Which of the 12 crystals of space group R3m has a density of 5.48 g/cm³, to within 0.10 g/cm³? The density is calculated for one candidate at a time with LDA in SIESTA 5.4.2.

The candidates, with their known values of mean atomic mass, are as follows.

| candidate | mean atomic mass (u) |
|---|---|
| AlGa4AsP4 | 50 |
| Mg2PBr | 40 |
| Y3Sc3GaN7 | 41 |
| AlGa4P4N | 44 |
| Sb2TeSeS | 96 |
| CrCdTe2 | 105 |
| BaSrTi2O6 | 42 |
| HfSi4Ge4C | 59 |
| Ge3Sn | 84 |
| TiTaW5Mo | 155 |
| BiSb3Te6 | 134 |
| AlBSb2 | 70 |

Among crystals of space group R3m, a higher mean atomic mass has mostly gone with a higher density in earlier results. The search uses this to decide which candidate to try.

The first candidate is AlGa4P4N, with a calculated density of 4.11 g/cm³.

Too low. The next choice is HfSi4Ge4C, whose mean atomic mass of 59 u is higher, and it yields 5.21 g/cm³.

The last two results, joined by a straight line, indicate a mean atomic mass of around 63 u. The closest candidate still available is AlBSb2 (70 u). Its result is 5.04 g/cm³.

Against the rule of thumb, AlBSb2 takes the value further from the target. Clearly the mean atomic mass is not all that matters, and the search goes on. Since the value is too low, Ge3Sn is tried next because of its higher mean atomic mass of 84 u. Its result is 5.45 g/cm³.

This crystal meets the target of 5.48 g/cm³, which concludes the search after four runs.